Finding the pressure that gives HfWO5 (I4mm) a chosen volume per atom

Using PBEsol in VASP 6.6.1, I searched for the pressure at which HfWO5 (I4mm) has a volume per atom of 18.11 Å³, with a tolerance of 0.10 Å³. In practice, runs were possible at the following settings and no others: 0, 4, 8 and 12 GPa.

Starting at 0 GPa gives a value of 19.18 Å³. It is known that pressure lowers the volume per atom. As the result up to this point was too high, this pointed towards 8 GPa, which gave 18.06 Å³. This is close enough to 18.11 Å³ to meet the tolerance, and so the search ended. Interpolation between the runs places exactly 18.11 Å³ at about 7.64 GPa.